Which of the crystals of space group P4/mmm has the desired mean nearest-neighbour distance?

Here, 13 crystals of space group P4/mmm are candidates for a mean nearest-neighbour distance of 2.1771 Å, with a tolerance of 0.0300 Å. Their mean nearest-neighbour distances are calculated singly with PET-OMat-S, run in UPET 0.3.1, until one fits. For each candidate, the mean atomic mass is available in advance, as shown here.

```
candidate   mean atomic mass (u)
RbTlSn2I6                  128.9
VPb2SbO6                    68.3
Mn6Ga2CN                    49.5
Ti2SiPb3O9                  59.3
Zn2AlNi3                    55.6
Ta2RuW                     161.7
K2LiFeH6                    14.7
La2NiGeO6                   50.5
LiCu4Bi2P                   88.8
MnAlCo2                     49.9
ScAl2InN4                   33.7
CaCuO2                      33.9
Fe6Ni5Pt                    68.6
```

In crystals of space group P4/mmm, as earlier calculations show, a higher mean atomic mass mostly coincides with a larger mean nearest-neighbour distance. The search takes this tendency as its guide.

1. The search starts with LiCu4Bi2P, which gives 2.4859 Å.
2. Too high, then. Moving to a lower mean atomic mass leads to Zn2AlNi3 (55.6 u), for which the calculation returns 2.4931 Å.
3. Here the rule of thumb fails: Zn2AlNi3 moves the result away from the target, showing that the mean atomic mass does not tell the whole story. The search carries on. With the value above the target, K2LiFeH6 is chosen for its lower mean atomic mass of 14.7 u. Its result is 1.9435 Å.
4. The target should lie near a mean atomic mass of 32.1 u, by a straight line through the last two results. ScAl2InN4 has 33.7 u, the nearest value left. The calculation gives 2.1568 Å.

The result identifies this crystal as the one sought, which concludes the search.